We ask what pressure brings the density of KNbO3 (cubic perovskite) to 5.15 g/cm³, allowing a deviation of 0.05 g/cm³. The answer is sought through calculations with r2SCAN in the unnamed plane-wave code. Only the settings -2, -1, 0, 2.1, 3, 4.5, 7, 9, 15, 22.5, 30, 50, 75 and 100 GPa are open to calculation, which means that the value in question has to be located within this fixed set.

The search opens with a run at 0 GPa, which gives 4.68 g/cm³. It is known that pressure raises the density. With the current value too low, this fixes the side on which the search must continue, and the run with 22.5 GPa returned 5.14 g/cm³. This meets the target 5.15 g/cm³ within the tolerance, which concludes the search after two runs.